AlGaSbAs (Pmm2): strain along [100] under uniaxial stress needed for a given transverse strain

At which strain along [100] under uniaxial stress does the transverse strain of AlGaSbAs (Pmm2) reach 0.48 %, within 0.05 %? PBE calculations in VASP answer this. The entries for this crystal cover -2, -1, +1 and +2 % and no other settings.

Starting at +2 %, the run gives -0.47 %.

So far the value is too low. It is known that a crystal that is stretched in one direction usually shrinks across it. Accordingly +1 % is tried next and yields -0.24 %.

A linear estimate through the last two points gives about -2.1 %, so the next run is at -2 %. It yields 0.47 %.

This value is close enough to 0.48 %, so no further runs are needed. Total: three runs.